## Matching a wanted transverse speed of sound within a set of crystals that contain lithium

In this section, 12 crystals that contain lithium were searched for one with a transverse speed of sound of 2.573 km/s to within 0.060 km/s. The runs were made one after another with SevenNet-l3i5 in SevenNet.

Previous calculations supplied the mean nearest-neighbour distance of all candidates, which are set out in the following table.

\begin{tabular}{lr}
\hline
candidate & mean nearest-neighbour distance (Å) \\
\hline
Na3LiB4O8 (P1) & 1.5691 \\
LiNbS3 (R-3) & 2.4190 \\
Li2TaNbO6 (R3) & 1.9505 \\
Li5Br4Cl (I4/mmm) & 2.6477 \\
NaLi2Rh3O6 (C2/m) & 2.1163 \\
LiBeCuIr (F-43m) & 2.4272 \\
Li2TiAl (Heusler) & 2.6946 \\
Na7LiO8 (C2/m) & 1.9788 \\
LiScNbS4 (P2/m) & 2.5250 \\
LiBiO2 (R-3m) & 2.3905 \\
Li2NbAsO6 (R-3) & 1.9037 \\
Li2SnTeO6 (R3) & 1.9746 \\
\hline
\end{tabular}

In choosing among the candidates, use was made of earlier results for crystals that contain lithium: those with a larger mean nearest-neighbour distance had mostly shown a lower transverse speed of sound.

For Li5Br4Cl, the first candidate, the transverse speed of sound was 2.228 km/s. This was too low, so a crystal with a smaller mean nearest-neighbour distance was taken next: LiScNbS4, whose mean nearest-neighbour distance was 2.5250 Å. It gave 2.581 km/s. The crystal examined last was accordingly the one being looked for.